The task is to find the share of Pt replaced by Pd at which the mean nearest-neighbour distance of Pt (fcc) reaches 2.7918 Å, within 0.0020 Å. This is determined by calculations with PBE in SIESTA. Only the settings 0, 25, 50, 75 and 100 % can be run.

The search starts at 25 %, with a result of 2.7973 Å.

This is above the target. Since one run does not show which direction to take, a second run is made at 50 %. It gives 2.7888 Å. The target of 2.7918 Å falls between the results for 25 % and 50 %, which are neighbouring settings, but neither result is within the tolerance. No available setting meets the target. The nearest result is 2.7888 Å, from 50 %. A straight line between the two results gives 2.7918 Å at about 41 %.